### Search over share of S replaced by Se for a target maximum zone-centre vibration frequency of YS (rock salt)

Goal: a maximum zone-centre vibration frequency of 261.3 cm⁻¹ (tolerance 4.0 cm⁻¹) for YS (rock salt), by adjusting the share of S replaced by Se. Method: PBEsol in VASP 6.6.1. In this setup, runs are possible only at 0, 25, 50, 75 and 100 %.

I started at 0 % and obtained 300.7 cm⁻¹.
Because the first result was too high at the extreme setting, only one side of the range is left to search. I took 50 % next and obtained 263.1 cm⁻¹.
The result lies within the tolerance of the target, so no further runs are needed.